**Adjustment of share of Co replaced by Ni to reach a target maximum zone-centre vibration frequency in Ti3Co3Si2Ge (P-6)**

For Ti3Co3Si2Ge (P-6), the share of Co replaced by Ni is sought at which the maximum zone-centre vibration frequency equals 380 cm⁻¹ within a tolerance of 2 cm⁻¹. The maximum zone-centre vibration frequency is calculated with MACE-MPA-0 using MACE 0.3.16. Calculations are available only at 0, 33.3, 66.7 and 100 %.

The search begins at 33.3 %, where the result is 408 cm⁻¹. The value is too high, and one run alone does not indicate the direction of change. A second run at 0 % is therefore made, giving 410 cm⁻¹.

The result moved the wrong way. A run at 66.7 %, on the opposite side, gives 401 cm⁻¹. The change was in the right direction, though insufficient. Continuing further, a run at 100 % gives 380 cm⁻¹. The value is thus close enough to the target of 380 cm⁻¹, and the search concludes.